We search 11 crystals of space group P2_1/c for a mean nearest-neighbour distance of 1.782 Å within 0.030 Å, calculating each candidate separately with SevenNet-l3i5 in SevenNet 0.13.0.

The table below lists the mean atomic mass of each candidate, which is already known.

| candidate | mean atomic mass (u) |
|---|---|
| Ba2Sb2O5 | 66.46 |
| CoAs2 | 69.59 |
| TiO2 | 26.62 |
| SiGeO4 | 27.45 |
| SnSe2O6 | 41.41 |
| CoAgBi4 | 167.12 |
| ZrO2 | 41.07 |
| LiLa2TaO6 | 56.17 |
| NbGaO4 | 37.77 |
| HfO2 | 70.16 |
| Ag2Te | 114.45 |

In earlier results, crystals of space group P2_1/c whose mean atomic mass is higher mostly show a mean nearest-neighbour distance that is larger. The choice of candidates relies on this.

We start with HfO2, whose mean nearest-neighbour distance comes out as 2.083 Å.

To bring the value down, the next candidate is SiGeO4, with a lower mean atomic mass of 27.45 u. It gives 1.795 Å.

That matches the target of 1.782 Å within the tolerance, and the search ends after two runs.